Aim of this experiment: find, among 12 crystals that contain sulfur, one with a band gap of 1.9 eV (tolerance 0.1 eV). Method: TPSS in VASP, one candidate after the other. We took the crystal structures from an earlier relaxation with HSE06.

Each candidate is listed below with its mean atomic mass, which is known in advance.

```
candidate          mean atomic mass (u)
HfS2 (Pca2_1)                      80.9
In2S3 (Cc)                         65.2
AlAgS2 (P3m1)                      49.7
Pb2SeS (R-3m)                     131.4
Pb4TeSeS2 (P2/m)                  137.4
Cu4Se3C4SN4 (R3m)                  39.2
Pb2TeS (R-3m)                     143.5
CdCu2SnS4 (I-42m)                  60.8
Mg2AlAgS4 (I-4)                    39.0
HfCdCu2S4 (I-42m)                  68.3
Mg2AlAgS4 (Ama2)                   39.0
Cu4SeC4S3N4 (R3m)                  33.3
```

Among crystals that contain sulfur, a higher mean atomic mass mostly goes with a smaller band gap, as earlier results show. We use this to choose which candidate to calculate.

We start with HfS2 and obtain a band gap of 1.2 eV. The value falls short of the target. A candidate with a lower mean atomic mass is AlAgS2 (49.7 u), and its result is 1.9 eV. That meets the target of 1.9 eV, so the search stops with this crystal.